This entry records the search for a crystal, among 11 crystals of space group Pm, with a density of 7.4 g/cm³, within 0.1 g/cm³. The density is calculated with r2SCAN+D3(BJ) in the unnamed plane-wave code, one candidate at a time. The mean atomic mass of each candidate is already known and is listed below.

| candidate | mean atomic mass (u) |
|---|---|
| Bi2Sb2Te3S3 | 114.05 |
| Si2Ge3SnN8 | 36.06 |
| NbMoSe2S2 | 68.49 |
| Nb2S3O | 49.67 |
| Re2W2Se7S | 110.41 |
| AgCNO | 37.47 |
| ZrHf2WSe3S5 | 85.77 |
| Sn2AsPCl2 | 69.04 |
| ZrHfSiGeO8 | 41.54 |
| HfTiTe6 | 123.99 |
| HfTiO6 | 40.29 |

Earlier results for crystals of space group Pm show that those with a higher mean atomic mass mostly have a higher density. This trend guides the choice of the next candidate. The first candidate is Si2Ge3SnN8, whose density comes out as 4.9 g/cm³. Too low. The search turns to ZrHf2WSe3S5, whose mean atomic mass of 85.77 u is higher, and finds 6.4 g/cm³. Linear estimation from the two latest results points to a mean atomic mass near 118.91 u. The remaining candidate closest to this is Bi2Sb2Te3S3 (114.05 u), for which the result is 6.4 g/cm³. This lies below the target. With its higher mean atomic mass of 123.99 u, HfTiTe6 is calculated next and gives 7.3 g/cm³. This crystal therefore meets the target of 7.4 g/cm³ within the tolerance and is the one sought.